We want the band gap of Mo2Se3S (P3m1) at 0.74 eV, within 0.04 eV, and need the biaxial strain in the (0001) plane that gets us there. Method: r2SCAN+D3(BJ), program: GPAW 26.7.0. The available settings are limited to -1, 0, +1 and +2 %, and the answer must be sought among these.

Starting point 0 %, result 0.82 eV.

Above target. A second run at +2 % should show the direction. It gives 0.46 eV.

The results at 0 % and +2 % fall on either side of the target, so we picked +1 % in between: 0.64 eV.

No setting hits the target. 0 % and +1 % are neighbours and their results bracket 0.74 eV, yet both miss the tolerance. Best of the two is 0 % with 0.82 eV. Interpolating linearly, the target would be reached at about +0.4 %.